Setting the density of Zr2HfMoC2N2 (Cm) by biaxial strain in the (001) plane

Calculations with PBEsol in SIESTA 5.4.2 are used to locate the biaxial strain in the (001) plane at which the density of Zr2HfMoC2N2 (Cm) equals 8.646 g/cm³ to within 0.010 g/cm³. Runs are available only at 0, +0.75, +1.5 and +2.25 %.

At +1.5 %, the starting point, the result is 8.567 g/cm³.

The current value is too low, and stretching a crystal usually lowers its density. This points to +0.75 % as the next setting. It gives 8.640 g/cm³.

The value falls inside the tolerance, and the search ends here.